# Searching crystals that contain tungsten for a target formation energy

Can one of 9 crystals that contain tungsten reach a formation energy of −0.8705 eV/atom? A match within 0.0300 eV/atom counts. We test candidates one after another with r2SCAN+D3(BJ), run in VASP 6.6.1.

For each candidate, the table shows its known mean atomic mass.

| candidate | structure | mean atomic mass (u) |
|---|---|---|
| NbW2MoSe8 | Pmm2 | 99.0 |
| WTe2 | Pmn2_1 | 146.3 |
| W3MoTe6Se2 | Pm | 130.9 |
| WMoTeSe2S | Pm | 99.6 |
| VW2MoS8 | Pmm2 | 64.3 |
| Nb2W2Te3Se5 | Pm | 110.9 |
| NbW3Te4S4 | P3m1 | 106.9 |
| NbW3Se3S5 | P3m1 | 86.8 |
| Cu2WP2Cl2 | Fmm2 | 63.4 |

Among crystals that contain tungsten, a higher mean atomic mass mostly goes with a higher formation energy, according to earlier results. The search uses this to pick the next candidate.

The search begins with W3MoTe6Se2. The calculation gives −0.2452 eV/atom.

To bring the value down, we need a lower mean atomic mass. NbW3Se3S5 has 86.8 u and gives −0.9020 eV/atom.

The result is below the target. We turn to a crystal with a higher mean atomic mass: NbW2MoSe8, at 99.0 u. Its result is −0.7353 eV/atom.

The search ends here without a match. Going by the results so far and the rule behind the search, the wanted crystal should have a mean atomic mass between 86.8 u and 99.0 u. None of the untried candidates falls in that range. The closest result came from NbW3Se3S5, at −0.9020 eV/atom.